We sought to identify which of 10 crystals with the cubic perovskite structure has a formation energy of -2.431 eV/atom, to within 0.090 eV/atom, by calculating the formation energy of one candidate at a time with TPSS in VASP 6.6.1.

Earlier calculations provide the mean nearest-neighbour distance of each candidate. These are collected in the following table.

```
candidate	mean nearest-neighbour distance (Å)
NbPbO3	2.20
SrZrO3	2.25
CsSrI3	3.52
CsSnI3	3.41
SrHfO3	2.23
CsBaI3	3.69
YAlO3	2.00
RbHgBr3	3.05
SrSnO3	2.21
PbTiO3	2.13
```

The selection relied on a trend seen in earlier results for crystals with the cubic perovskite structure, in which a larger mean nearest-neighbour distance usually accompanies a higher formation energy. The first candidate, SrSnO3, gave a formation energy of -2.269 eV/atom. The result lies above the target. The next candidate, PbTiO3, has a smaller mean nearest-neighbour distance (2.13 Å) and gave -2.375 eV/atom. This crystal thus satisfies the target of -2.431 eV/atom and concludes the search.